The task is to find out at which pressure the c-axis Drude plasma energy of TiAl (P4/mmm) equals 4.689 eV, within 0.010 eV, using calculations with vdW-DF-cx in VASP 6.6.1. We can only run the calculations at the following settings: 0, 2, 4, 6 and 8 GPa. Values in between are not available.

We start at 0 GPa and get 4.500 eV. Here is what we know so far: the first run used the end of the range, and its value is too low. The remaining settings all lie on one side of it. Trying 2 GPa next, we get 4.563 eV. A straight line through the last two runs reaches the target at about 6.0 GPa. The nearest setting available is 6 GPa, and it gives 4.694 eV. That is close enough to the target of 4.689 eV, so the search stops here after three runs.